Which of the crystals of space group R3 that contain oxygen has the band gap we need

Among 12 crystals of space group R3 that contain oxygen, the aim was to find one whose band gap is 3.8 eV, give or take 0.2 eV. Each candidate was calculated in turn with r2SCAN+rVV10, using VASP.

Here are the candidates with their mean atomic mass, which we already know:

| candidate | mean atomic mass (u) |
|---|---|
| GeSn3O6 | 52.5 |
| Ga3In3WO12 | 48.9 |
| PdIClO8 | 36.1 |
| Ca2TiSnO6 | 34.3 |
| Mg2SiSnO6 | 29.1 |
| NiIClO8 | 31.7 |
| MnBiO3 | 62.4 |
| Mg2TiSiO6 | 22.1 |
| SnPb3O6 | 83.6 |
| Ge3SnO6 | 43.3 |
| PtIClO8 | 44.1 |
| Mg2ZrSiO6 | 26.4 |

For crystals of space group R3 that contain oxygen, previous results suggest that where the mean atomic mass is higher, the band gap is mostly smaller. I let that guide the search.

1. First up was MnBiO3, at 0.6 eV.
2. That is too low, so the next candidate had a lower mean atomic mass: Mg2SiSnO6, at 29.1 u. It gave 4.4 eV.
3. Fitting a straight line to the last two results gives a mean atomic mass of 34.4 u or so for the target. Among the rest, Ca2TiSnO6 is closest at 34.3 u, and its value came to 3.7 eV.

This crystal fits the target, so no further candidates needed checking.